We want to find the biaxial strain in the (0001) plane at which CaZnO2 (P3m1) has an in-plane stress of 2.6 GPa, give or take 0.5 GPa. To find it, we run PET-OMat-S calculations in UPET 0.3.1. The available settings are limited to -2, -1, +1 and +2 %.

Starting at −2 %, the result is −5.5 GPa. Our current value is too low, and more stretching needs more tensile stress. The search therefore moves to −1 %, which gives −2.6 GPa.

A straight line through the last two runs reaches the target at about +0.8 %. The nearest setting available is +1 %, which gives 2.6 GPa. The result is close enough to the target, so we are done after three runs.